# Search over biaxial strain in the (110) plane for a target volume per atom in GaCuSe2 (I-42d)

At what biaxial strain in the (110) plane does the volume per atom of GaCuSe2 (I-42d) come to 22.364 Å³, within 0.050 Å³? To answer this, we ran calculations with HSE06 in VASP 6.6.1 at a sequence of settings. The calculations could only be carried out at -1.6, -0.8, 0, +0.8 and +1.6 %, so the answer has to be read from these settings.

A first run at 0 % yielded 22.126 Å³. Since stretching a crystal usually gives it more volume, and the value found so far was too low, the search shifted to +0.8 %, where the result was 22.393 Å³.

This lies within the tolerance, so the search ended here after two runs. Interpolating between the runs, we estimate that exactly 22.364 Å³ would be reached at about +0.713 %.